# Looking through crystals that contain tin for the required band gap

I have 13 crystals that contain tin to choose from, and I want one with a band gap of 2.73 eV within 0.08 eV. I compute the band gap for one candidate at a time, with HSE06@PBE in GPAW. The starting point was a set of structures relaxed earlier with rev-vdW-DF2. The following table lists the known mean atomic mass for each candidate.

```
candidate	mean atomic mass (u)
Sn2OF2 (C2/m)	58.3
CdSn3O4 (Cm)	66.6
Ge7SnSe5S3 (Pm)	69.9
Ge4Sn4Te2Se5S (Pm)	90.5
SnPb2O3 (P2_1/m)	96.9
GeSnS2 (Pma2)	63.9
SnC (P-6m2)	65.4
Ge3SnI8 (P3m1)	112.6
Ge6Sn2Se5S3 (Pm)	72.8
Ge3SnCl8 (P-6m2)	51.7
PtSnSe3S (Pm)	97.1
SiSnTe2F2 (Pmn2_1)	73.3
TaSn2BiO6 (Pmm2)	72.3
```

Earlier results for crystals that contain tin show that those with a higher mean atomic mass mostly have a smaller band gap, and I used this to guide my choice.

First I calculated TaSn2BiO6, and the band gap is 2.55 eV. The value is below the target. I therefore chose Ge7SnSe5S3, with its lower mean atomic mass of 69.9 u, and got 1.25 eV. For Ge7SnSe5S3 the value moved the wrong way, contrary to what the rule of thumb suggests. So the mean atomic mass does not decide everything, and I carry on. Since the result is too low, I moved to Ge3SnCl8, whose mean atomic mass is lower at 51.7 u. The result is 2.73 eV. With this result, I have found the crystal I was looking for, after three runs.